Goal: one of 12 crystals with the rock-salt structure with a minimum direct gap of 5.507 eV, within 0.200 eV. Candidates are calculated singly with SCAN in GPAW.

For every candidate, the mean atomic mass is known in advance and given below.

```
candidate,mean atomic mass (u)
InN,64.4
GaN,41.9
KF,29.0
TlF,111.7
LiF,13.0
KCl,37.3
CsCl,84.2
ZnO,40.7
RbCl,60.5
AgBr,93.9
AlN,20.5
CsF,76.0
```

Earlier results for crystals with the rock-salt structure show that those with a higher mean atomic mass mostly have a smaller value of minimum direct gap. I use this to choose the next candidate.

First I calculate CsF and get 6.195 eV.

The result is above the target. Next is AgBr, with a higher mean atomic mass of 93.9 u, which gives 3.122 eV.

Drawing a straight line through the last two points, I expect the target near a mean atomic mass of 80.0 u. I take CsCl, at 84.2 u the nearest one left, and get 5.491 eV.

This crystal meets the target, and I end the search.